To find a crystal with an ionisation energy of 10.004 eV, within 0.060 eV, among 13 films that contain cadmium, the candidates are calculated successively with HSE06@PBE in GPAW. Prior to these calculations, all structures were relaxed with PBE. Previous calculations supply the following values of the band gap for the candidates.

| candidate | crystal structure | film | band gap (eV) |
|---|---|---|---|
| Mg2ZnCdO4(110) | P4mm | 11.1 Å | 2.294 |
| MgCdSeS(11-20) | P3m1 | 4.2 Å | 3.603 |
| CdAs(001) | Pbca | 4.1 Å | 1.570 |
| ZnCdHgTe3(010) | Imm2 | 6.9 Å | 1.817 |
| Zn4CdSe4S(100) | Imm2 | 6.1 Å | 2.749 |
| Cd2SeS(11-20) | P3m1 | 8.6 Å | 2.455 |
| MgZnCdO3(11-20) | P3m1 | 6.7 Å | 2.760 |
| ZnCd2SeS2(010) | Imm2 | 6.2 Å | 2.389 |
| Cd5Te3S2(110) | – | 12 Å, S at the surface | 1.404 |
| CdF2(111) | – | 10 Å, F at the surface | 5.120 |
| Cd3TeSe2(11-20) | P3m1 | 6.7 Å | 2.101 |
| ZnCdTe2(11-20) | R3m | 6.8 Å | 2.255 |
| Cd3Te2S(100) | I-4m2 | 4.5 Å | 2.321 |

The choice is guided by a trend in earlier results for films that contain cadmium: those with a larger band gap mostly show a higher ionisation energy.

The search begins with Cd2SeS(11-20), whose ionisation energy is calculated to be 6.593 eV.

Since the value falls short of the target, the next candidate should have a larger band gap. The choice falls on CdF2(111) (5.120 eV), which gives 9.971 eV.

With this value, the crystal meets the target of 10.004 eV and the search is complete after two runs.